The question is which of 11 crystals that contain arsenic reaches a c-axis lattice thermal conductivity at 300 K of 26.0 W/(m K) to within 1.0 W/(m K). Candidates are calculated one after another with PBEsol in VASP 6.6.1.

The transverse speed of sound of each candidate is known from earlier calculations and is listed below.

\begin{tabular}{lr}
\hline
candidate & transverse speed of sound (km/s) \\
\hline
CsZnAs (P-6m2) & 2.06 \\
Ga4AsP3 (P-4m2) & 3.36 \\
AlGa2InAs4 (I-42m) & 2.72 \\
Al3As2P (P3m1) & 3.55 \\
KSnAs (P6\_3mc) & 2.02 \\
In2AsP (P-4m2) & 2.33 \\
Ca2AsI (R-3m) & 2.32 \\
CaBe2As2 (P-3m1) & 3.48 \\
Ga2InAsP2 (I-4m2) & 2.95 \\
MgGeAs2 (I-42d) & 2.45 \\
CaMg2AsP (P3m1) & 3.72 \\
\hline
\end{tabular}

The choice is guided by earlier results for crystals that contain arsenic: in most of them, a higher transverse speed of sound is accompanied by a higher c-axis lattice thermal conductivity at 300 K.

The first candidate is Al3As2P, and its c-axis lattice thermal conductivity at 300 K comes out at 38.1 W/(m K).

The result exceeds the target. The next candidate therefore has a lower transverse speed of sound: AlGa2InAs4 (2.72 km/s), which gives 16.9 W/(m K).

Estimate (straight line through the last two results): transverse speed of sound about 3.08 km/s. Nearest remaining: Ga2InAsP2 (2.95 km/s). Result: 25.5 W/(m K).

The result matches the target of 26.0 W/(m K), so this crystal is the one looked for, found after three runs.